The question is which of 13 films with (110) faces has an ionisation energy of 4.764 eV, within 0.060 eV. The ionisation energy is calculated for one candidate at a time with LDA in GPAW. The geometries used here come from an earlier relaxation with PBE. Earlier calculations already give the band gap for every candidate, as listed here:

| candidate | crystal structure | film | band gap (eV) |
|---|---|---|---|
| AlN(110) | zinc blende | 9.3 Å | 2.59 |
| ZnGeP2(110) | I-42d | 7.8 Å | 0.64 |
| Sn(110) | diamond | 9.4 Å, H-capped | 0.21 |
| SiSe2(110) | I-42d | 10.6 Å | 1.88 |
| SnPbO2(110) | Imma | 7.9 Å | 1.36 |
| GaCuSe2(110) | I-42d | 8.0 Å | 0.94 |
| GaCuS2(110) | I-42d | 7.6 Å | 1.18 |
| ZnSe(110) | zinc blende | 18.3 Å | 1.28 |
| InCuSe2(110) | I-42d | 4.1 Å | 1.11 |
| YScInN3(110) | – | 10 Å, Y at the surface | 0.69 |
| SiS2(110) | – | 10 Å, S at the surface | 2.38 |
| Pb5Se3S2(110) | C2/m | 16.4 Å | 0.86 |
| ZnTe(110) | zinc blende | 10.9 Å | 1.44 |

For films with (110) faces, earlier results show that the ionisation energy is mostly higher where the band gap is larger, so the search follows that trend.

1. First up is InCuSe2(110), with a result of 5.558 eV.
2. Being too high, this calls for a candidate with a band gap that is smaller. ZnGeP2(110), at 0.64 eV, gives 5.520 eV.
3. As the result lies above the target, the search continues with Sn(110), where the band gap is smaller at 0.21 eV, and obtains 4.745 eV.

That matches the target of 4.764 eV, and the search ends after three runs.